Target: maximum zone-centre phonon frequency without LO shift of 437.27 cm⁻¹, tolerance 20.00 cm⁻¹. Candidates: 15 crystals of four elements. Method: PBEsol. Program: the unnamed code. Calculations are made one candidate at a time.

The bulk modulus of each candidate, known from earlier calculations, is listed below.

```
candidate   structure  bulk modulus (GPa)
GaIn3Cd2O8       R-3m               145.6
Zr2NbCN2        P-3m1               277.9
YAg2B2C        I4/mmm               149.3
CaCdGeP2       P6_3mc                53.7
Na3Y2ScO6        C2/m                94.4
YSc2InN4       I4/mmm               189.6
MgCdGe2P4         I-4                71.0
Ti2VMoSi4        Pmm2               169.3
ZrTiGe2O8        Immm               219.6
ZrTiTaSi6          P2               163.2
NbNiWMo         F-43m               247.0
TaGaCd2P4        Pmm2                72.0
In2BiSbTe4       C2/m                39.8
Cd2GeSnO6          R3               169.4
Al2Cu2SeS3         C2                86.3
```

Selection rule, valid for crystals of four elements: a higher bulk modulus mostly indicates a higher maximum zone-centre phonon frequency without LO shift, according to earlier results.

1. Run 1, Cd2GeSnO6: 704.06 cm⁻¹.
2. Since the value exceeds the target, the search moves to a lower bulk modulus. Na3Y2ScO6, at 94.4 GPa, gives 503.10 cm⁻¹.
3. A straight line through the last two results puts the target at a bulk modulus of about 69.8 GPa. Of the remaining candidates, MgCdGe2P4 (71.0 GPa) comes nearest. It gives 379.46 cm⁻¹.
4. From a linear estimate, the target corresponds to a bulk modulus near 81.9 GPa. Al2Cu2SeS3, with 86.3 GPa, is the nearest remaining choice and gives 430.17 cm⁻¹.

Al2Cu2SeS3 meets the target with 430.17 cm⁻¹. The search required four runs.